## Setting the heat capacity at 300 K of NbAs2 (C2/m) through the choice of share of As replaced by P

For NbAs2 (C2/m), the share of As replaced by P giving a heat capacity at 300 K of 21.9 J/(K·mol of atoms) within 0.1 J/(K·mol of atoms) is located with PBEsol calculations in VASP 6.6.1. The accessible settings are limited to 0, 25, 50, 75 and 100 %.

Starting at 50 %, the result is 22.4 J/(K·mol of atoms). Too high, but with one run the direction is unknown. A second run at 25 % gives 22.8 J/(K·mol of atoms). A linear estimate from the last two runs puts the target at about 81 %. The nearest setting available is 75 %, which gives 21.9 J/(K·mol of atoms). The result matches the target of 21.9 J/(K·mol of atoms) within tolerance, and no further runs are needed.

The runs described above are summarized in the following table, in order of execution.

```
share replaced (%)  isobaric heat capacity at 300 K (J/(K·mol of atoms))
50                                                                  22.4
25                                                                  22.8
75                                                                  21.9
```